# Selecting crystals that contain nickel by formation energy

Calculations with SevenNet-0 in SevenNet 0.13.0, done one candidate at a time, are used to find which of 13 crystals that contain nickel has a formation energy of −0.39 eV/atom within 0.02 eV/atom.

Each candidate's mean nearest-neighbour distance, taken from earlier calculations, is shown in the following table.

| candidate | mean nearest-neighbour distance (Å) |
|---|---|
| MnInNiRh (Pmmm) | 2.680 |
| NiMo (WC type) | 2.653 |
| CoNiSi4 (C2/m) | 2.313 |
| Ni3Pb2S2 (R-3m) | 2.364 |
| Zr6ZnNi (Pm-3) | 2.791 |
| CrNi4 (I4/m) | 2.484 |
| Al2GaNi2 (P3m1) | 2.433 |
| NiPt5Si5Ge (Pm) | 2.429 |
| NiPd2PtSi4 (Pm) | 2.402 |
| Hf3Co4Ni2Si6 (F222) | 2.368 |
| MnFeNi9Pt (P4mm) | 2.485 |
| CoNiSi3Ge (R3m) | 2.332 |
| InNi2Sb (Pmn2_1) | 2.588 |

In earlier results for crystals that contain nickel, crystals whose mean nearest-neighbour distance is larger mostly had a higher formation energy. The search follows this rule within the family. The first candidate is Ni3Pb2S2, with a formation energy of −0.32 eV/atom. Since the result exceeds the target, CoNiSi4 follows, its mean nearest-neighbour distance being smaller at 2.313 Å. The result is −0.44 eV/atom. From a linear estimate the target lies near a mean nearest-neighbour distance of 2.334 Å. Among the candidates left, CoNiSi3Ge at 2.332 Å is closest. It returns −0.38 eV/atom. That value meets the target of −0.39 eV/atom, so this crystal is the one looked for.